# Tuning the electronic permittivity of MgTlH3 (cubic perovskite) by biaxial strain in the (110) plane

Search for the biaxial strain in the (110) plane that brings the electronic permittivity of MgTlH3 (cubic perovskite) to 6.938, within 0.010. The values are calculated with PBE in VASP 6.6.1. Only the following settings are available: 0, +1, +2 and +3 %.

The first run is at 0 %. It gives 7.027. A value that is too high at an end setting leaves one direction open. The search takes that direction. +2 % gives 6.859. The last two runs define a straight line. It hits the target near +1.1 %. The run at +1 %, the nearest setting, gives 6.940. The target was 6.938. This result is within the tolerance, so the search ends.